# Searching over the pressure for a target lattice thermal conductivity at 300 K in MgO (rock salt)

We wish to determine the pressure that brings the lattice thermal conductivity at 300 K of MgO (rock salt) to 61.1 W/(m K), to within 0.7 W/(m K). The calculations are made in VASP with PBEsol. In the present case, a calculation can be run at 0, 1.5, 3 and 4.5 GPa only.

The first run, at 0 GPa, gives 56.4 W/(m K). With the first run at an end of the range and its result too low, the remaining candidates lie on one side. 3 GPa is run next and gives 65.7 W/(m K).

Assuming a straight line through the two most recent points, we expect the target at about 1.5 GPa. The run at 1.5 GPa, the nearest available setting, gives 61.1 W/(m K). With this result the target is met within the tolerance. In total the search required three runs.